We searched 13 crystals of four elements for a maximum zone-centre phonon frequency without LO shift of 963.4 cm⁻¹ (within 30.0 cm⁻¹). The maximum zone-centre phonon frequency without LO shift of each candidate was computed in turn with PBE in Quantum ESPRESSO.

The following table collects the bulk modulus for each candidate, as obtained in earlier calculations.

```
candidate           bulk modulus (GPa)
RbMgScN2 (P-4m2)                    46
Y2ScInN4 (C2/m)                    165
AlGaIn2O6 (P-6m2)                  176
BaTiSO2 (Pm)                        54
CsTlICl (P4mm)                      10
AlInCu2S4 (P-3m1)                   67
Zn3Si2GeN6 (P31m)                  157
Ba2CaMoO6 (Fm-3m)                  111
Al3SbAsP (P3m1)                     63
Li2WGeO6 (R-3)                     160
MgZn2CdTe4 (P3m1)                   38
Y2GaInN4 (P-42m)                   121
Sr2AgAuBi2 (P-6m2)                  37
```

Earlier work on crystals of four elements shows that their bulk modulus and maximum zone-centre phonon frequency without LO shift mostly rise together: a higher bulk modulus tends to mean a higher maximum zone-centre phonon frequency without LO shift. This informs our choice. Calculating RbMgScN2 first, we find a maximum zone-centre phonon frequency without LO shift of 486.1 cm⁻¹. This is too low, so we turn to a crystal with a higher bulk modulus: Zn3Si2GeN6, whose bulk modulus is 157 GPa. It gives 952.5 cm⁻¹. This is within the tolerance of the target value, so this crystal is the one we were looking for, found after two runs.